### Picking one of the crystals that contain silicon by its density

Here we ask which of 13 crystals that contain silicon comes within 0.300 g/cm³ of a density of 9.162 g/cm³. Calculations with PET-OMat-S in UPET 0.3.1 are run for one candidate after another. The mean atomic mass of the candidates is already available and is listed here.

```
candidate    structure  mean atomic mass (u)
LiYAlSi2          Imm2                    36
Zr2TiPtSi4          Pm                    67
Si3Ge2PbC2        Amm2                    58
ScCdSi           P-6m2                    62
Si3Sn2C           P3m1                    56
CrFe3Si4            R3                    41
SiC3              Fmm2                    16
Ni3IrSi2         P-3m1                    71
Si3Ge5SnPb          P1                    77
BaTiInSi2         Cmmm                    71
Pt3Ir5Si8           Cm                   111
Nb2CoNi2Si4       P3m1                    53
Zr2Ti2Si3Ge         Pm                    54
```

Among crystals that contain silicon, a higher mean atomic mass usually goes with a higher density, according to earlier results. This helps us decide which candidate to try next.

Starting with Si3Sn2C, we find a density of 4.340 g/cm³. That is too low, so next we take a crystal with a higher mean atomic mass: Si3Ge5SnPb, whose mean atomic mass is 77 u. It gives 5.096 g/cm³. The value lies below the target, so we turn to Pt3Ir5Si8, whose mean atomic mass of 111 u is higher. It comes out at 12.380 g/cm³. After three runs, we have to stop here. The results and the search rule point to a mean atomic mass somewhere from 77 u to 111 u, and no candidate we have not yet tried lies in that window. The nearest we came was Pt3Ir5Si8's value of 12.380 g/cm³.